# Finding the biaxial strain in the (0001) plane at which GaS (P6_3/mmc) has a given minimum direct gap

We want the minimum direct gap of GaS (P6_3/mmc) to be 1.60 eV, within 0.03 eV. The question is which biaxial strain in the (0001) plane gives this. Calculations with PBE+D3(BJ) in GPAW 26.7.0 answer it. A calculation is possible at -2.25, -1.5, -0.75 and 0 %, but at no other setting.

The first run is at −2.25 %. It gives 2.13 eV. Step 2. The value from the first run is too high. That run used an end setting, so all remaining settings lie on one side of it. We take −1.5 % next. The result is 1.95 eV.

The last two runs define a straight line. On it, the target lies at roughly −0.04 %. The closest setting we can use is 0 %, which gives 1.59 eV. This meets the target of 1.60 eV within the tolerance. The search took three runs.